For a set of 9 crystals that contain phosphorus, a candidate with an effective hole mass of 0.331 mₑ, within 0.020 mₑ, was sought. The calculations were performed with VASP and revTPSS, one candidate at a time. All calculations were performed on geometries previously relaxed with r2SCAN. The band gap of each candidate, as known from earlier calculations, is listed in the following table.

| candidate | structure | band gap (eV) |
|---|---|---|
| Ga4In4AsP7 | Pm | 0.982 |
| Lu2BeP2S | P-6m2 | 0.906 |
| In3AsP2 | Imm2 | 0.364 |
| Ge2PN3 | P2_1 | 0.920 |
| Ga4In4As3P5 | Amm2 | 0.682 |
| Al7Sb2As2P3 | R3m | 0.339 |
| Y2BeP2S | P-6m2 | 1.037 |
| AlIn2SbP2 | I-4m2 | 0.513 |
| Si2PN3 | P2_1 | 2.072 |

Among crystals that contain phosphorus, a larger band gap has been found in earlier results to go mostly with a larger effective hole mass, and the selection was guided accordingly.

The first candidate was Ge2PN3, for which an effective hole mass of 0.549 mₑ was obtained. The value being above the target, the next candidate was In3AsP2, which has a smaller band gap (0.364 eV). It gave 0.076 mₑ. According to a linear estimate, the target corresponded to a band gap of about 0.664 eV. The next candidate was Ga4In4As3P5 (0.682 eV), which gave 0.124 mₑ. As the value was too low, Lu2BeP2S was taken next because of its larger band gap of 0.906 eV. A value of 0.386 mₑ was obtained. The search did not yield the wanted crystal. According to the rule followed and the results collected, its band gap should lie between 0.682 eV and 0.906 eV. No candidate that remains untried has a band gap in this interval. The closest result was obtained for Lu2BeP2S, for which 0.386 mₑ was computed.